## Finding the right strain along [110] under uniaxial stress for a chosen density in GaN (zinc blende)

The goal is a density of 6.010 g/cm³ for GaN (zinc blende), give or take 0.005 g/cm³. The question is what strain along [110] under uniaxial stress gets there. We use PET-OMat-S+D3(BJ) calculations in UPET 0.3.1 to find out. Runs were possible at a fixed set of settings only. These were -1.6, -0.8, 0, +0.8 and +1.6 %.

At 0 %, the calculation gives 6.039 g/cm³. The current value is too high. Here the physics helps, since stretching a crystal usually lowers its density. The next setting is therefore +0.8 %. It gives 6.013 g/cm³. The target is reached, and the search ends after two runs.